# Screening crystals that contain aluminium for a given density

Among 12 crystals that contain aluminium, the search looks for a density of 10.4 g/cm³, allowing 0.3 g/cm³. Each candidate is calculated separately with r2SCAN in GPAW.

The candidates and their known mean atomic masses:

| candidate | mean atomic mass (u) |
|---|---|
| AlAgS2 (I-42d) | 49.74 |
| CaAl2Si2 (P-3m1) | 30.04 |
| Al3BAs2P2 (Pmm2) | 37.94 |
| AlGa2As3 (P3m1) | 65.20 |
| Ti2AlCu (Cmmm) | 46.57 |
| Al3Ge (P6_3/mmc) | 38.39 |
| HfAl3 (I4/mmm) | 64.86 |
| Hf3AlC2 (P6_3/mmc) | 97.75 |
| Al2PtRh (P4/mmm) | 87.99 |
| Al2InP2N (I-4m2) | 40.79 |
| VAl (P4/mmm) | 38.96 |
| Al3BSb2As2 (Pmm2) | 60.64 |

For crystals that contain aluminium, earlier results link a higher mean atomic mass to a higher density in most cases. Candidates are chosen with this in mind.

1. First, HfAl3 is calculated. Result: 6.4 g/cm³.
2. This is too low, so the next candidate has a higher mean atomic mass: Hf3AlC2, with 97.75 u. It gives 10.6 g/cm³.

The search ends with this crystal.